Let us ask at what biaxial strain in the (010) plane the strain normal to the plane of PdGe (Pnma) equals 1.72 %, allowing a tolerance of 0.30 %. The answer comes from calculations with PET-MAD-S 1.6, made in UPET 0.3.1. Calculations are available only at the following settings: -2, -1, +1 and +2 %.

The first run, at +2 %, gives -2.87 %.

It helps here to recall that a crystal that is stretched in a plane usually gets thinner across it. The value obtained so far is too low, so the next run uses +1 %, on the side this indicates, and yields -1.38 %.

By a linear estimate from the two latest runs the target lies at about -1.1 %, so the next run is made at -1 %, the nearest setting available. It gives 1.53 %.

This lies within the tolerance of the target, so the search ends after three runs.